For Ga2NiSe4 (I-42m), we search for the biaxial strain in the (001) plane that brings the volume per atom to 23.97 Å³. A result within 0.02 Å³ counts as a match. The method is SevenNet-0, and the program is SevenNet. The runs are limited to -0.5, 0, +0.5 and +1 %.

We start at +1 %. The result is 24.20 Å³.

The value so far is too high. We know that stretching a crystal usually gives it more volume. So the next run used +0.5 %. It gave 24.08 Å³.

The last two runs give a linear estimate of about +0.04 %. The nearest available setting is 0 %. It gives 23.96 Å³.

This is within the tolerance of the target, so the search ends.